## A search of crystals of three elements for a specified mean nearest-neighbour distance

Using CHGNet 0.3.0 in the chgnet package, we compute the mean nearest-neighbour distance of 10 crystals of three elements one by one until a candidate reaches 2.50 Å within 0.02 Å.

The candidates and their known mean atomic mass are as follows.

```
candidate,mean atomic mass (u)
Fe2OF3 (Pmn2_1),30.78
ZrSiO4 (I4_1/amd),30.55
TiWO5 (Pmma),44.53
MgCoF4 (Cmmm),26.54
Al2CO (P-6m2),20.49
Al4As3P (Pmm2),45.46
ZnRh2O4 (spinel),47.89
HfMoSe4 (P4/mmm),98.39
WBrN (Cmmm),92.58
MnAlNi2 (Heusler),49.83
```

The choice follows a trend from earlier results: among crystals of three elements, a higher mean atomic mass mostly comes with a larger mean nearest-neighbour distance. Our first calculation, for MgCoF4, gives 2.02 Å. The value falls short of the target. We therefore choose MnAlNi2, whose mean atomic mass is higher at 49.83 u, and obtain 2.50 Å. With this result inside the tolerance, the search identifies this crystal and concludes after two runs.